Which strain along [100] under uniaxial stress brings CaMoS2Cl (I-4m2) to the wanted mean nearest-neighbour distance?

The task is to find the strain along [100] under uniaxial stress that brings the mean nearest-neighbour distance of CaMoS2Cl (I-4m2) to 2.4356 Å, within 0.0004 Å. Calculations with LDA in VASP 6.6.1 answer it. At present the workflow accepts just the settings -3, -1.5, 0, +1.5 and +3 %.

The first result is 2.4346 Å, at 0 %. The result so far is too low. Since stretching a crystal usually moves its atoms apart, the search moves to +3 %, which gives 2.4390 Å. The target lies between the results at 0 % and +3 %, so we run +1.5 % next, which lies between them. It gives 2.4368 Å. Between 0 % and +1.5 %, which sit next to each other among the available settings, the result crosses 2.4356 Å without either run landing within the tolerance. The search reports 0 % as the closest, at 2.4346 Å. Linear interpolation gives about +0.7 %.